The aim was to find the biaxial strain in the (001) plane at which the minimum direct gap of GaAlAs2 (Cm) reached 0.59 eV, within 0.01 eV. This was determined by calculations with PBEsol in GPAW 26.7.0. Runs were possible only at the following settings: -1, 0, +1 and +2 %.

At 0 %, the initial calculation yielded 0.84 eV. The result exceeded the target. With only one run, the direction of change was not yet known, so a further run was made at -1 %, which gave 0.87 eV. The last step had gone in the wrong direction, so the next run was made on the other side, at +2 %. It gave 0.60 eV. The value was within the tolerance, so the search concluded after three runs.